Looking through crystals of three elements for a set value of band gap

Which of these 10 crystals of three elements reaches a band gap of 5.05 eV, within 0.20 eV? We find out by running LDA in GPAW on one candidate after another. Before these calculations, the crystal structures were relaxed with a different method, r2SCAN.

Here are the candidates with their known mean atomic mass:

```
candidate,mean atomic mass (u)
Al3GaO6 (R3),25
TiSiC2 (P6_3mc),25
Pt2SiGe (Pmn2_1),123
In4SbAs3 (Amm2),101
Ga7BAs8 (Pm),69
Bi2SeO2 (I4/mmm),106
ScAgSn (half-Heusler),91
Ti2CuSb3 (P-4m2),87
HfZnN2 (I4_1/amd),68
NaHF2 (R-3m),15
```

Earlier results for crystals of three elements show that those with a higher mean atomic mass mostly have a smaller band gap. We use this to guide the choice.

Starting with HfZnN2, we get 1.01 eV. Below the target, so we choose NaHF2, whose mean atomic mass of 15 u is lower, and obtain 6.74 eV. That is too high, so next we take a crystal with a higher mean atomic mass: Al3GaO6, whose mean atomic mass is 25 u. It gives 4.91 eV. This crystal meets the target, and we stop after three runs.